**CaSe (rock salt): adjusting share of Ca replaced by Pb to reach a chosen longitudinal speed of sound**

We look for the share of Ca replaced by Pb that gives CaSe (rock salt) a longitudinal speed of sound of 5.0 km/s, to within 0.1 km/s, using PBEsol in VASP. We can run the calculations only at 0, 25, 50, 75 and 100 %.

The run at 100 % gives 3.4 km/s. Since the first run already uses an extreme setting and its value is too low, the search can only move one way. 75 % is next and gives 3.6 km/s. The last step goes the right way but not far enough. We move on to 50 % and get 3.9 km/s. Still short of the target after a step in the right direction. A run further on, at 25 %, gives 4.3 km/s. We continue in the same direction, to 0 %, since the last step falls short. Result: 5.0 km/s. This meets the target of 5.0 km/s, so no further runs are needed.

Here are the runs from this entry, in the order they ran.

| share replaced (%) | longitudinal speed of sound (km/s) |
|---|---|
| 100 | 3.4 |
| 75 | 3.6 |
| 50 | 3.9 |
| 25 | 4.3 |
| 0 | 5.0 |